The question: which of 14 crystals that contain hafnium has an effective electron mass of 0.67 mₑ, within 0.03 mₑ? The effective electron mass is calculated with PBE in VASP 6.6.1, one candidate at a time. Previous calculations already give one property for each candidate. That property is the band gap. The table shows it.

| candidate | band gap (eV) |
|---|---|
| BaHf2PbO6 (Amm2) | 3.61 |
| Zr3HfS8 (I-42m) | 0.96 |
| Ba3HfTi2O9 (Cmmm) | 2.01 |
| ZrHfPb2O6 (P4mm) | 2.24 |
| NaScHf2O6 (Amm2) | 3.19 |
| HfSi2GeO8 (Pmmm) | 1.62 |
| HfSiGeSnO8 (P-1) | 1.91 |
| HfGeSn2O8 (P2/m) | 1.24 |
| Mg2Hf3O8 (P6_3mc) | 4.47 |
| Zr3HfSe8 (P-4m2) | 0.38 |
| ZrHfTi2O8 (P-1) | 2.12 |
| HfSi2GeO8 (P2/m) | 1.91 |
| MgHfZn3O6 (R3m) | 1.74 |
| HfTiO4 (Pmmn) | 2.26 |

Earlier results for crystals that contain hafnium show a trend. Those with a larger band gap mostly have a larger effective electron mass. We use this to guide the choice.

The first candidate is HfTiO4. Its effective electron mass comes out as 0.98 mₑ.

The result is too high. HfGeSn2O8 has a smaller band gap, namely 1.24 eV. It comes out at 0.24 mₑ.

Too low. The next choice is ZrHfTi2O8, whose band gap is larger, at 2.12 eV. Its result is 1.04 mₑ.

The linear estimate from the last two results is a band gap of about 1.71 eV. Among the remaining candidates, MgHfZn3O6 is nearest, with 1.74 eV. The result is 0.33 mₑ.

We are below the target. We pick a crystal with a larger band gap. That is Ba3HfTi2O9, with 2.01 eV, and it gives 0.68 mₑ.

This is the crystal we wanted. No further candidates are needed.